**Looking through crystals that contain sodium for the right density**

Here is the search for a density of 1.42 g/cm³, within 0.20 g/cm³, among 13 crystals that contain sodium. Each candidate was calculated in turn with PBEsol in VASP 6.6.1.

The mean atomic mass was already known for every candidate, as listed below.

| candidate | mean atomic mass (u) |
|---|---|
| NaHfTiBiO6 (F-43m) | 55 |
| Na4MgAu (I422) | 52 |
| NaClF2 (R-3m) | 24 |
| NaN3 (I4/mcm) | 16 |
| Na3LiF4 (Pm-3m) | 19 |
| Na2CdGeO4 (Pmm2) | 37 |
| NaGe5 (P-42_1m) | 64 |
| NaCu7O4 (P2/m) | 44 |
| NaLiFe2Bi2 (P4mm) | 93 |
| BaNa4S2Cl2 (P4/mmm) | 40 |
| Na6CdCl8 (Fm-3m) | 36 |
| Na3As (P6_3/mmc) | 36 |
| NaLi4ReO6 (C2) | 28 |

Among crystals that contain sodium, a higher mean atomic mass has mostly gone with a higher density in earlier results. That steered which candidate I picked next. The first candidate was NaClF2, and its density came out as 2.56 g/cm³. To bring the value down, I chose NaN3, with a lower mean atomic mass of 16 u, and it gave 1.35 g/cm³. That puts it within the tolerance, so I stopped the search with this crystal.